The task is to find which of 14 crystals that contain yttrium has a volume per atom of 11.0 Å³, to within 0.6 Å³. We work through the candidates one by one. The calculations use PBEsol in GPAW.

Below is the known mean atomic mass for each candidate.

```
candidate	structure	mean atomic mass (u)
YGaPt	P-62m	117.90
Na3Y3Se5S	Cm	63.55
YRhAs	I4_1md	88.91
YNb	WC type	90.91
YCr6Ge6	P6/mmm	64.36
YTaGe2O8	I-4m2	45.26
Y3C2Br	P-3m1	61.77
Y2GaInS6	P-6m2	55.47
Y3Si2Br	P-3m1	67.13
KYSn2O6	Fm-3m	46.14
YTi2NbO8	I-4	33.79
KYCdAs2	Cmc2_1	78.05
YNbO4	P2/c	40.97
CaY4CdSe8	F-43m	81.42
```

The choice was guided by earlier results for crystals that contain yttrium. In that group, those with a higher mean atomic mass mostly have a larger volume per atom.

Our first candidate is YRhAs, with a calculated volume per atom of 19.5 Å³. The value is too high, so the next crystal needs a lower mean atomic mass. We try Y2GaInS6 (55.47 u) and get 23.2 Å³. The result for Y2GaInS6 moved away from the target. This goes against the rule of thumb. So mean atomic mass is not all that counts. We continue the search. Since the result is too high, we look for a lower mean atomic mass. YTi2NbO8 has 33.79 u. Its result is 10.7 Å³. The value is close enough to 11.0 Å³. This crystal is the answer.